**Search over pressure for the mean nearest-neighbour distance of BaSrRu2O6 (Fm-3m)**

The aim was a mean nearest-neighbour distance of 2.1612 Å for BaSrRu2O6 (Fm-3m), with a tolerance of 0.0020 Å, reached by varying the pressure. All runs were done in Quantum ESPRESSO at the PBE level. Runs were available for 0, 2, 4 and 8 GPa, and only for these.

The first run, at 8 GPa, gave 2.1374 Å.

The value so far was too low. Because pressure usually brings the atoms closer together, the next run used 4 GPa, which gave 2.1522 Å.

From the last two runs, a linear estimate placed the target near 1.6 GPa. Since 2 GPa was the closest available setting, it was used, giving 2.1603 Å.

Since this met the target within the tolerance, the search was complete after three runs.